The task is to find the strain along [001] under uniaxial stress that brings the minimum optical phonon frequency of BaCdBiF (P4/nmm) to 14 cm⁻¹, within 1 cm⁻¹. Calculations with PBE in VASP answer it. At present the workflow accepts just the settings -1, 0, +1 and +2 %.

We begin with a run at 0 %, which gives 21 cm⁻¹. Too high so far. To learn which way to go, we add a run at +1 %, which gives 25 cm⁻¹. A linear estimate from the last two runs puts the target near -1.8 %. We run the nearest available setting, -1 %, and get 13 cm⁻¹. This falls within the tolerance, which completes the search in three runs.